Choosing among crystals that contain gallium to match a set band gap

The aim is to find a crystal among 10 crystals that contain gallium whose band gap is 3.394 eV, accurate to 0.080 eV. Candidates are run one at a time with PBE+D3(BJ) in SIESTA 5.4.2. The geometries used here come from an earlier relaxation with PBEsol.

Below, each candidate is listed with its known mean atomic mass.

\begin{tabular}{lrr}
\hline
candidate & structure & mean atomic mass (u) \\
\hline
Al2Ga3Sb2As3 & R3m & 73 \\
GaN & R-3m & 42 \\
Al2GaAs3 & I-4m2 & 58 \\
ZnGa4CdO8 & F-43m & 42 \\
GaIn2SbAs2 & Imm2 & 95 \\
Al2Ga4P3N3 & P3m1 & 39 \\
Al2GaN3 & Cmc2\_1 & 28 \\
AlGa2As3 & Imm2 & 65 \\
Al2GaInS6 & Pm & 43 \\
Ga5CuTe8 & P-42m & 102 \\
\hline
\end{tabular}

Earlier results for crystals that contain gallium show that those with a higher mean atomic mass mostly have a smaller band gap, which guides the choice. For Al2GaInS6, the first candidate, the calculated band gap is 1.483 eV. Too low, then, so we look for a lower mean atomic mass and pick Al2GaN3 (28 u). The result is 3.382 eV. That matches the target of 3.394 eV, and the search stops after two runs.